### Finding the pressure at which HfCo2Si2 (I4/mmm) reaches a target lattice parameter c

We look for the pressure that brings the lattice parameter c of HfCo2Si2 (I4/mmm) to 9.5320 Å (tolerance 0.0100 Å), using PBEsol in VASP. Runs are possible only at 0, 4, 8, 12 and 16 GPa.

A run at 4 GPa opens the search with 9.4753 Å.

The current result is too low. It is known that pressure usually shortens the lattice parameters. This points to 0 GPa, which gives 9.5270 Å. This meets the target of 9.5320 Å within the tolerance, and the search stops.